### Search for a target mean nearest-neighbour distance among crystals of space group R-3c that contain oxygen

This record addresses the following question: which of 8 crystals of space group R-3c that contain oxygen has a mean nearest-neighbour distance of 2.225 Å, within 0.010 Å? The mean nearest-neighbour distance is calculated for one candidate at a time with SCAN in VASP.

The mean atomic mass, known for all candidates, is given in the table below.

| candidate | mean atomic mass (u) |
|---|---|
| Al2O3 | 20.4 |
| ZnCO3 | 25.1 |
| LuScO3 | 53.6 |
| In2O3 | 55.5 |
| LuYO3 | 62.4 |
| LaScO3 | 46.4 |
| Cs6Br4O | 103.0 |
| Ga2O3 | 37.5 |

In earlier results for crystals of space group R-3c that contain oxygen, the mean nearest-neighbour distance was mostly larger when the mean atomic mass was higher. This tendency is used to select among the candidates. The first calculation, for In2O3, yields 2.129 Å. This result is too low. A crystal with a higher mean atomic mass is therefore next. This is LuYO3, with a mean atomic mass of 62.4 u. It gives 2.165 Å. Too low, so the search moves to a higher mean atomic mass. Cs6Br4O, with 103.0 u, gives 3.164 Å. The search ended without a match. Taken together, the results so far and the search rule place the wanted crystal at a mean atomic mass between 62.4 u and 103.0 u, but none of the untried candidates falls in that range. The closest result was that of LuYO3, at 2.165 Å.